For RuWN (P4/nmm), the strain along [100] under uniaxial stress is varied until the volume per atom is 11.608 Å³ within 0.010 Å³. Each run is an r2SCAN calculation in the unnamed plane-wave code. Possible settings: -2.4, -1.2, 0, +1.2 and +2.4 % only.

The first run, at -2.4 %, gives 11.395 Å³. Next run: -1.2 %, chosen because the value is too low and stretching a crystal usually gives it more volume. It gives 11.445 Å³. A linear estimate from the last two runs points to about +2.7 %. The closest available setting, +2.4 %, gives 11.608 Å³. Target reached within the tolerance after three runs, so no further runs are needed.